Which biaxial strain in its plane puts the mean nearest-neighbour distance of WMoTe4 (single layer) at 2.7364 Å, allowing 0.0010 Å either way? Runs with PBE in GPAW provide the answer. Runs were possible at a fixed set of values, namely -1.6, -0.8, 0, +0.8 and +1.6 %.

A first run at 0 % returns 2.7314 Å. So far the value is too low. Physics tells us that stretching a crystal usually moves its atoms apart. That points the search toward +0.8 %. The run there gives 2.7368 Å.

It lies within the tolerance of the target. No further run is needed. Interpolating between the calculated points gives about +0.741 % for exactly 2.7364 Å.